Search over pressure for a target volume per atom in Ag (fcc)

Calculations with PET-MAD-S 1.6 in UPET are used to find the pressure at which the volume per atom of Ag (fcc) equals 16.6 Å³ to within 0.1 Å³. No settings other than 0, 1.5, 3, 4.5 and 6 GPa can be run.

At 6 GPa, the first calculation yields 16.4 Å³.

The result so far is too low, and pressure lowers the volume per atom. On that basis the search continues with 4.5 GPa, which returns 16.6 Å³.

This is within tolerance of the target, and the search ends.